**Target density of Li2LaIn (Heusler) and the corresponding pressure**

This memo sets out a search for the pressure giving Li2LaIn (Heusler) a density of 5.138 g/cm³ within 0.010 g/cm³, using r2SCAN calculations in VASP 6.6.1. Only the settings 0, 0.5, 1 and 2 GPa are available for calculation.

Starting at 0.5 GPa, the value obtained is 4.975 g/cm³.

Because pressure raises the density, a value that is too low points towards 1 GPa. That setting is run next and yields 5.031 g/cm³.

A straight line through the last two runs suggests 1.96 GPa. The nearest setting that can be used is 2 GPa, giving 5.140 g/cm³.

The result is within tolerance of the target of 5.138 g/cm³, and the search closes here.

The runs described above are listed below in the order in which they were carried out.

```
pressure (GPa),density (g/cm³)
0.5,4.975
1,5.031
2,5.140
```